To find which of 11 films that contain lanthanum reaches an ionisation energy of 4.3 eV (within 0.2 eV), I ran HSE06 in VASP 6.6.1 on one candidate after another. The structures were relaxed beforehand with PBE, not with the method used for these values.

I collected the band gap of the candidates from earlier calculations in this table:

| candidate | crystal structure | film | band gap (eV) |
|---|---|---|---|
| La2TeO2(101) | I4/mmm | 3.9 Å | 2.60 |
| Na2LaLuS4(010) | C2/m | 10.1 Å | 3.02 |
| LaCuO2(10-10) | R-3m | 6.7 Å | 1.31 |
| LaInCu2O4(010) | C2/m | 9.1 Å | 2.47 |
| La2YSc2InN6(010) | – | 7 Å, La at the surface | 1.08 |
| LaCl3(10-10) | P6_3/m | 13.2 Å | 5.74 |
| LaLuO3(11-20) | P3m1 | 3.8 Å | 4.14 |
| LaCuSO(11-20) | P-6m2 | 6.0 Å | 2.78 |
| LaBO3(010) | P2_1/m | 5.1 Å | 5.25 |
| LaVO4(100) | I4_1/amd | 11.3 Å | 4.34 |
| LaYSc2In2N6(110) | – | 10 Å, La at the surface | 1.28 |

Among films that contain lanthanum, a larger band gap has mostly gone with a higher ionisation energy in earlier results. I relied on that when picking candidates.

I started with LaYSc2In2N6(110), which gives 3.4 eV. The value is too low, so La2TeO2(101) is tried next for its larger band gap of 2.60 eV. It gives 3.8 eV. A linear estimate from the last two results gives a band gap of roughly 4.25 eV, so I went with LaVO4(100) (4.34 eV), the closest left, and got 8.0 eV. Linearly, the last two results point to a band gap of about 2.81 eV. The nearest remaining crystal is LaCuSO(11-20) with 2.78 eV. It comes out at 4.4 eV. That matches 4.3 eV, so this is the crystal I was after, found in four runs.